Out of 11 crystals of space group I4mm, one with an effective electron mass of 0.15 mₑ is sought, within 0.02 mₑ. Each candidate is calculated in turn with PBEsol in the unnamed code. The band gap of each candidate is known from earlier calculations:

```
candidate       band gap (eV)
Ba3SrZr2Pb2O12          0.696
KNa2AgO2                1.794
BaCa3Sb2O               0.656
YSc7In4N12              0.302
Cs2PtCl5F               1.987
Th4SeS3O4               0.818
Sr2Ca2BiSbO             0.704
BaHf2PbO6               3.412
Y2Bi3SbBr2O8            0.960
ZrTiGe2O6               1.499
HfWO5                   1.526
```

Previous results for crystals of space group I4mm suggest a link: a larger band gap mostly comes with a larger effective electron mass. The choice of candidates follows this.

1. The first candidate is ZrTiGe2O6. Its effective electron mass comes out as 0.43 mₑ.
2. Too high. The search moves to a smaller band gap and takes BaCa3Sb2O (0.656 eV). Its result is 0.16 mₑ.

That settles it: this is the crystal that was looked for.